Calculations with BEEF-vdW in VASP are used to determine the shear strain between [0001] and [1-100] at which the band gap of GaN (wurtzite) equals 1.659 eV, within a tolerance of 0.006 eV. Runs are available at 0, +1.5, +3 and +4.5 % and at no other settings.

We begin at +1.5 % and obtain 1.699 eV. The result exceeds the target. With only one run, the direction is not yet known, so 0 % is tried next, giving 1.725 eV. The last two runs suggest, by a linear estimate, a setting of about +3.8 %. The closest one available is +4.5 %, and it yields 1.609 eV. A linear estimate from the last two runs places the target near +2.6 %. We therefore run at +3 %, the closest setting available, and obtain 1.657 eV. This result lies within the tolerance of the target, and the search ends here.